Among 10 crystals that contain germanium, one is sought whose band gap equals 2.0 eV to within 0.1 eV. Candidates are calculated one by one with PBE+D3 in CP2K 2026.2. Relaxation of the structures was done separately, with PBEsol, before the present calculations.

The candidates and their known mean atomic masses are listed here.

\begin{tabular}{lr}
\hline
candidate & mean atomic mass (u) \\
\hline
Si2GeN4 (P2\_1/m) & 26.4 \\
GeSn2C (Pmn2\_1) & 80.5 \\
GePb2C (Pmn2\_1) & 124.8 \\
Ge7C (Cm) & 65.1 \\
Si3Ge3N8 (Pm) & 29.6 \\
GeC (R-3m) & 42.3 \\
SiGeO4 (Pc) & 27.5 \\
In2Ge2O7 (C2/m) & 44.3 \\
Si3Ge3N8 (P-6) & 29.6 \\
SiGe3O8 (R-3) & 31.2 \\
\hline
\end{tabular}

The choice is guided by earlier results for crystals that contain germanium. In these, a higher mean atomic mass mostly accompanies a smaller band gap.

The first candidate is GePb2C. Its band gap comes out as 0.0 eV. The result falls short of the target. The next candidate should have a lower mean atomic mass, and Ge7C, at 65.1 u, is chosen. It yields 0.0 eV. To raise the value, a candidate with a lower mean atomic mass is taken: Si3Ge3N8 (Pm), at 29.6 u. The result is 3.5 eV. A straight line through the last two results puts the target at a mean atomic mass of about 44.8 u. Of the remaining candidates, In2Ge2O7 is nearest, with 44.3 u. It gives 2.0 eV. The result matches the target of 2.0 eV within the tolerance. This crystal is the one looked for.